Target ionisation energy: a search over films with (10-10) faces

Among 8 films with (10-10) faces, which reaches an ionisation energy of 4.58 eV to within 0.07 eV? Calculations with the unnamed plane-wave code at the HSE06 level, one crystal at a time, decide it. All crystal structures had been relaxed with r2SCAN before these calculations. The table lists the band gap of each candidate, taken from earlier calculations.

| candidate | crystal structure | film | band gap (eV) |
|---|---|---|---|
| MoBiF6(10-10) | R-3 | 4.9 Å | 3.161 |
| Sc2InN3(10-10) | P-3m1 | 11.1 Å | 0.837 |
| GaIn5N6(10-10) | P31m | 10.4 Å | 1.267 |
| Ge(10-10) | P6_3/mmc | 13.9 Å, H-capped | 1.237 |
| CdCN2(10-10) | R-3m | 6.1 Å | 1.606 |
| In6SbAs2P3(10-10) | P31m | 6.5 Å | 1.513 |
| ThNa2F6(10-10) | P-62m | 10.4 Å | 8.559 |
| AlP(10-10) | wurtzite | 10.0 Å | 2.570 |

For films with (10-10) faces, earlier results mostly pair a larger band gap with a higher ionisation energy, and this guides the search.

The search begins with CdCN2(10-10), at 5.89 eV. Above the target, hence Ge(10-10) next, whose band gap of 1.237 eV is smaller. Result: 4.58 eV. The target, 4.58 eV, is met within tolerance, so the search ends with this crystal after two runs.